**Tuning the band gap of YIn2N3 (C2/c) by biaxial strain in the (001) plane**

I sought the biaxial strain in the (001) plane at which the band gap of YIn2N3 (C2/c) comes to 1.108 eV with a tolerance of 0.010 eV, running LDA (VWN) calculations in FLEUR MaX-R8.1 at several settings. The atomic positions and cell shapes are those obtained by an earlier relaxation with r2SCAN. Calculations are available only at the following settings: -4.5, -3, -1.5 and 0 %.

At 0 %, the starting point, the result is 0.890 eV. I began at one end of the range of settings, and the result there was too low. All remaining candidates lie on the opposite side, so the second run uses -1.5 %. It gives 1.026 eV.

From the last two runs, a linear estimate puts the target at roughly -2.4 %. At -3 %, the nearest available setting, the result is 1.115 eV. That is close enough to 1.108 eV, and the search is complete.